**Screening crystals of space group P4/mmm that contain ruthenium for a target density**

Goal: one of 13 crystals of space group P4/mmm that contain ruthenium with a density of 17.88 g/cm³, within 0.30 g/cm³. Candidates are calculated singly with PBEsol in GPAW 26.7.0.

The table below lists the mean atomic mass of each candidate, which is already known.

| candidate | mean atomic mass (u) |
|---|---|
| Cr2FeRuN | 55.0 |
| Ba2TaRuO6 | 65.3 |
| Ba2TiRuO6 | 52.0 |
| HfRuSe4 | 99.2 |
| NiPtRu2 | 114.0 |
| Co2PtRuSi8 | 53.2 |
| NiRuGe2 | 76.3 |
| TiRuPb2O6 | 65.9 |
| Co2NiRu | 69.4 |
| BaRu2PbO6 | 64.3 |
| Co2RuSi3 | 50.5 |
| AgRu3 | 102.8 |
| IrRu | 146.6 |

For crystals of space group P4/mmm that contain ruthenium, earlier results link a higher mean atomic mass to a higher density in most cases. I pick candidates with this in mind. My first run is for AgRu3, and the result is 12.06 g/cm³. That is too low, so I take a crystal with a higher mean atomic mass next: IrRu, whose mean atomic mass is 146.6 u. It gives 17.82 g/cm³. With this crystal the search is complete after two runs.